For Ga2In3P5 (I-4m2), we look for the strain along [100] under uniaxial stress at which the transverse strain equals -0.73 % within 0.07 %. Each run uses GFN1-xTB in tblite. The calculations cover only the settings -2.4, -1.2, +1.2 and +2.4 %.

We start the search at -1.2 %, which gives 0.35 %. So far the value is too high. Given that a crystal that is stretched in one direction usually shrinks across it, the search turns to +2.4 %, where the calculation yields -0.71 %. The result is close enough to the target of -0.73 %, so no further run is needed.